Target: a band gap of 3.81 eV for NaCl (CsCl type), within 0.04 eV. The volume per atom is varied. Runs use LDA in the unnamed code. Runs are available only at 13.102, 19.359, 20.189, 20.803, 21.048, 21.478, 21.907 and 22.766 Å³.

At 22.766 Å³, the first run gives 3.43 eV. First run: extreme setting, value too low. Remaining settings lie on one side. Run at 20.803 Å³ gives 3.70 eV. A linear estimate from the last two runs puts the target at about 20.00 Å³. The next run is at 20.189 Å³, the nearest setting. Result: 3.81 eV. This meets the target of 3.81 eV. No further runs.